Using PBE in VASP, we look for the biaxial strain in the (010) plane at which TiWO5 (Pmn2_1) has a band gap of 0.99 eV, give or take 0.02 eV. The geometries used here come from an earlier relaxation with PBEsol. In this workflow the setting can take the values -1, -0.5, 0, +0.5 and +1 % and nothing in between.

Our first setting is 0 %. The result is 0.86 eV. The value is too low. With only one run we cannot tell the direction, so we try +1 % next and get 0.70 eV.

A linear estimate based on the last two runs points to about -0.81 %. At -1 %, the closest setting available, we obtain 1.04 eV. The linear estimate from the last two runs is about -0.71 %, so the next run is at -0.5 %, the nearest available setting. It gives 0.95 eV. The target of 0.99 eV lies between the results for -1 % and -0.5 %, which are neighbouring settings, but neither result is within the tolerance. The closer of the two is -0.5 %, with 0.95 eV. A straight line between the two results reaches the target at about -0.72 %.